**Worked problem: a target minimum direct gap among crystals of three elements**

The task is to find, among 11 crystals of three elements, one with a minimum direct gap of 3.75 eV within 0.10 eV. Each candidate is calculated in turn with LDA in GPAW. All structures come from an earlier relaxation with rev-vdW-DF2, a different method. Known in advance is the mean atomic mass of every candidate:

| candidate | structure | mean atomic mass (u) |
|---|---|---|
| ZnSn3O4 | Cm | 60.69 |
| GaSBr | Pmmn | 60.56 |
| BaGeCl4 | P4/nmm | 58.63 |
| BiSbS3 | P3m1 | 85.38 |
| WMo3S8 | Pmm2 | 60.68 |
| BaGeF4 | P4/nmm | 47.66 |
| MoSeS | P6_3mc | 68.99 |
| MgPb3O4 | I4mm | 88.74 |
| ZnSnO2 | Cmc2_1 | 54.02 |
| ZrPtS4 | P2/m | 69.09 |
| AlBN2 | Pmmn | 16.45 |

Earlier results for crystals of three elements show that those with a higher mean atomic mass mostly have a smaller minimum direct gap. This guides the choice of the next candidate.

1. Starting with ZnSnO2, the result is 1.30 eV.
2. Too low. Next is AlBN2, chosen for its lower mean atomic mass of 16.45 u, and it gives 3.71 eV.

Match found. The search is complete after two runs.